Calculations with PBEsol in VASP seek the pressure at which the Drude plasma energy of Li2AuSn (F-43m) equals 7.01 eV, within 0.02 eV. Calculations are available only at 0, 1.5, 3, 4.5 and 6 GPa.

The search starts at 6 GPa. This gives 7.07 eV.

A result that is too high at an extreme setting leaves settings on one side only. The search therefore continued with 3 GPa. This run gave 6.92 eV.

A straight line through the last two runs reaches the target at about 4.8 GPa. The nearest available setting is 4.5 GPa. It gives 7.00 eV.

This is within the tolerance, and the search ended.

The following table summarizes the runs. Their order is the order in which they were made.

```
pressure (GPa)  Drude plasma energy (eV)
6                                   7.07
3                                   6.92
4.5                                 7.00
```